Setting the volume per atom of FeCo8S8 (Fm-3m) by varying the share of S replaced by Se

Using UPET with PET-OMat-S, runs at several settings were made to find the share of S replaced by Se at which the volume per atom of FeCo8S8 (Fm-3m) is 16.194 Å³, within 0.100 Å³. Only the settings 0, 37.5, 50, 75 and 100 % were available for the runs.

The first run, at 50 %, gives 15.111 Å³. This value is lower than the target, and to find out which way to go a second run was made at 0 %, which gives 13.889 Å³. Drawing a straight line through the last two results, the target would be reached at about 94 %. The closest setting available is 100 %, and it gives 16.186 Å³. As this falls within the allowed deviation from 16.194 Å³, the search stopped here, having taken three runs in total.

The following table brings together each of these runs, listed in the order they were done.

```json
[
  {"share replaced (%)": 50, "volume per atom (Å³)": 15.111},
  {"share replaced (%)": 0, "volume per atom (Å³)": 13.889},
  {"share replaced (%)": 100, "volume per atom (Å³)": 16.186}
]
```